For Mg2ZnC3N6 (C2/m), find the pressure at which the lattice parameter c comes to 5.03 Å within 0.01 Å. Each run is a calculation with HSEsol in the unnamed code. Runs can be done only at 0, 4, 8 and 16 GPa.

Starting at 8 GPa, the result is 4.74 Å.

Here the value is too low. It is known that pressure usually shortens the lattice parameters, so 0 GPa is chosen next. The run gives 5.03 Å.

The search therefore ends here, after two runs, with a result close enough to 5.03 Å.